The aim was a strain normal to the plane of −3.586 % for In2AsP (P-4m2), with a tolerance of 0.300 %, reached by varying the biaxial strain in the (001) plane. All runs were done in UPET at the PET-OMAD-S level. Runs were available for -3, -1.5, +1.5 and +3 %, and only for these.

The run at −3 % came first and yielded 3.376 %. The result up to this point was too high, and a crystal that is stretched in a plane usually gets thinner across it. The search accordingly moved to −1.5 %, where the value was 1.685 %. From the last two runs, a linear estimate placed the target near +3.2 %. Since +3 % was the closest available setting, it was used, giving −3.555 %. Since this met the target within the tolerance, the search was complete after three runs.